### Selecting from crystals of 5 elements a crystal with a wanted band gap

Exercise: which of 8 crystals of 5 elements has a band gap of 1.91 eV, within 0.05 eV? The band gap is calculated with revPBE in VASP, one candidate at a time. The structures had been relaxed beforehand with a different method, PBE.

For each candidate, the mean atomic mass is given:

```
candidate      structure  mean atomic mass (u)
Zn6Be4Te6Se3S         Pm                  73.1
CsRbP2H4O8            Pm                  25.8
NaLaTi4Pb2O12      P-42m                  48.0
Cs2Sn2IBrCl4      P4/mmm                  85.2
NaCa2LaTi4O12      P-42m                  31.3
Ba2NaLaTi4O12     P4/mmm                  41.0
Zn6Be4Te6SeS3         Pm                  68.5
Zn3Be2Te3SeS          Pm                  70.8
```

Guide: in earlier results for crystals of 5 elements, the band gap is mostly smaller where the mean atomic mass is higher. The first candidate is NaLaTi4Pb2O12, with a band gap of 1.76 eV. Too low, so the next pick has a lower mean atomic mass: Ba2NaLaTi4O12, 41.0 u, giving 1.78 eV. This is too low, so a crystal with a lower mean atomic mass comes next: NaCa2LaTi4O12, with a mean atomic mass of 31.3 u. It gives 1.88 eV. Its value matches 1.91 eV within the tolerance, so this is the crystal looked for.